Among 13 single layers, we look for one with an ionisation energy of 5.79 eV, to within 0.07 eV. Each candidate is calculated in turn, with r2SCAN+D3(BJ) in VASP. Earlier calculations give us the band gap of every candidate, listed below.

```
candidate    band gap (eV)
Ga2SeS                 2.7
ZrSe3                  0.9
NbS2Br2                1.9
Nb2SeS3Br4             1.7
TiSn2Se6               0.3
SnO2                   3.4
BiSb3Te3Se3            0.8
PtSnSe2S2              1.5
HfS2                   1.7
BiI3                   2.9
AgBiCl2O               1.4
As2Te3                 0.7
HfTeS                  0.2
```

The choice is guided by earlier results for single layers, in which those with a larger band gap mostly have a higher ionisation energy.

The first candidate, NbS2Br2, comes out at 5.88 eV. That is too high, so next we take a crystal with a smaller band gap: Nb2SeS3Br4, whose band gap is 1.7 eV. It gives 5.84 eV. This crystal meets the target, and we stop after two runs.